**A chosen minimum direct gap sought among crystals that contain rubidium**

Calculations with PBEsol in GPAW were used to find, among 11 crystals that contain rubidium, one whose minimum direct gap is 5.73 eV, within 0.20 eV. One candidate was calculated at a time. Before these calculations, the structures were relaxed with PBE.

For each candidate, the mean atomic mass, which was known beforehand, is given in the following table.

| candidate | structure | mean atomic mass (u) |
|---|---|---|
| RbLiNb2O6 | R3 | 37.4 |
| RbBe2BO3F2 | R32 | 22.3 |
| Rb2Pd3Te4 | Fddd | 111.2 |
| Rb4AuIrC4 | P-3m1 | 77.9 |
| RbAlO2 | Pna2_1 | 36.1 |
| CsRbSnBr2Cl4 | I-4m2 | 71.0 |
| RbLaAl2As2 | Pm | 71.4 |
| Rb2TiF6 | P-3m1 | 37.0 |
| CsRbICl | R3m | 95.2 |
| RbAuSe | Cmcm | 120.5 |
| Rb4AuRhC4 | P-3m1 | 69.0 |

Among crystals that contain rubidium, earlier results indicate that the minimum direct gap is mostly smaller where the mean atomic mass is higher. This served as a guide in the search.

For Rb4AuIrC4, the first candidate, the minimum direct gap came out as 0.55 eV. Too low, so the search moved to a lower mean atomic mass, choosing RbBe2BO3F2 at 22.3 u. It gave 5.86 eV. The target of 5.73 eV is met within the tolerance, so this crystal is the one that was sought.